### Screening crystals that contain nitrogen by minimum direct gap

This entry searches 16 crystals that contain nitrogen for one with a minimum direct gap of 0.799 eV, allowing 0.090 eV. I calculate candidates in turn with rVV10, using Quantum ESPRESSO. Before these calculations, all structures were relaxed with PBE. The following table gives the known mean atomic mass for every candidate.

| candidate | mean atomic mass (u) |
|---|---|
| Sc7InN8 (C2/m) | 34 |
| YSc2InN4 (Cmmm) | 44 |
| Sc4InN5 (Immm) | 36 |
| Sc2GaInN4 (Cmmm) | 41 |
| Si2GeN4 (Cc) | 26 |
| Ge2SiN4 (P2_1/m) | 33 |
| ZnSiN2 (P3m1) | 30 |
| YAlGa2N4 (Pm) | 39 |
| GaAl3N4 (Pmm2) | 26 |
| MgZrN2 (R-3m) | 36 |
| ZrSi4GeN8 (Pm) | 28 |
| Sc3In2N5 (I4/mmm) | 43 |
| Sc2InN3 (Immm) | 41 |
| Mg4ZrN4 (P-43m) | 27 |
| TaNO (P2_1/c) | 70 |
| Sc2AlN3 (Immm) | 26 |

For crystals that contain nitrogen, those whose mean atomic mass is higher have mostly had a minimum direct gap that is smaller, according to earlier results. That guides which candidate comes next.

Si2GeN4 is calculated first and gives 3.138 eV. Too high, so I pick YSc2InN4, whose mean atomic mass is higher at 44 u. Its result is 0.795 eV. That matches the target of 0.799 eV, and the search stops after two runs.